AlB3N4 (P-4m2): finding the right biaxial strain in the (100) plane for a target band gap

Goal for AlB3N4 (P-4m2): find the biaxial strain in the (100) plane at which its band gap reaches 3.05 eV, within 0.01 eV. We calculate this with PBEsol in VASP 6.6.1. The available settings are limited to -2.25, -1.5, -0.75 and 0 %, and the answer must be sought among these.

Run 1 at 0 % gives 3.13 eV. Since the first run already used an extreme setting and its value was too high, the search can only move one way. -1.5 % is next and gives 2.98 eV.

A straight line through the last two runs hits the target at about -0.80 %. The nearest available setting is -0.75 %, which gives 3.05 eV. Close enough to 3.05 eV, so we're done.

Below is the full list of runs described above, kept in run order.

| strain (%) | band gap (eV) |
|---|---|
| 0 | 3.13 |
| -1.5 | 2.98 |
| -0.75 | 3.05 |